Which biaxial strain in the (001) plane gives MgZn3Te4 (Amm2) a volume per atom of 29.03 Å³ within 0.03 Å³? Calculations with PBEsol in Quantum ESPRESSO answer this. Calculations are available only at -0.75, 0, +0.75 and +1.5 %.

The search begins at 0 %, with a result of 29.23 Å³. The search moves to −0.75 %, because the value is too high and stretching a crystal usually gives it more volume. The result there is 29.05 Å³. With the result this close to 29.03 Å³, within the tolerance, no further runs are needed. The search took two runs.